This entry seeks, among 13 crystals that contain hafnium, one with a Debye temperature of 287.56 K, within 10.00 K. The Debye temperature is calculated for one candidate at a time with MACE-MPA-0 in MACE. Below, the volume per atom of each candidate is given as found in earlier calculations.

| candidate | volume per atom (Å³) |
|---|---|
| Ba2Sc4ZrHfO12 (Pm) | 13.07 |
| Zr2HfMoC2N2 (Pm) | 12.33 |
| KYHf2O6 (Fm-3m) | 13.84 |
| HfTaNb5N7 (Cm) | 11.21 |
| ZrHfTi2N4 (Cmme) | 10.87 |
| KLaHfO4 (P4/nmm) | 16.16 |
| HfCdCu2O4 (C2/m) | 14.78 |
| ZrHfSiGeO8 (Pm) | 11.37 |
| Ba2Hf2S5O (I4/mmm) | 22.99 |
| HfTa2NiO8 (P2) | 11.81 |
| HfPt7Si8 (Pm) | 15.68 |
| ZrHfTiN3 (C2/c) | 11.27 |
| Hf3Ti2Nb2C7 (Imm2) | 11.60 |

Within crystals that contain hafnium, earlier results link a larger volume per atom to a lower Debye temperature in most cases, which guides the choice of candidates.

The search opens with HfTaNb5N7, whose Debye temperature comes out as 439.64 K. Too high a value calls for a larger volume per atom. The candidate HfPt7Si8, with 15.68 Å³, is calculated next and gives 285.29 K. That value meets the target of 287.56 K, so this crystal is the one looked for.